Calculations with SevenNet-l3i5 in SevenNet 0.13.0 are used to find the biaxial strain in the (11-20) plane for which Mg4Ta2O9 (P-3c1) attains a volume per atom of 10.857 Å³, to within 0.030 Å³. The settings considered here are restricted to -2, -1, 0, +1 and +2 %.

An initial run is made at +2 % and results in 11.405 Å³. It is known that stretching a crystal usually gives it more volume. With the current value too high, the calculation was therefore repeated at 0 %, which yielded 11.129 Å³. From a straight line through the two most recent results, the target is expected at about -2.0 %. The run is made at -2 %, the nearest available setting, and gives 10.850 Å³. With this value, the target of 10.857 Å³ is met within the tolerance, so the search was ended after three runs.

The following table gathers every run reported here, in order of execution.

| strain (%) | volume per atom (Å³) |
|---|---|
| 2 | 11.405 |
| 0 | 11.129 |
| -2 | 10.850 |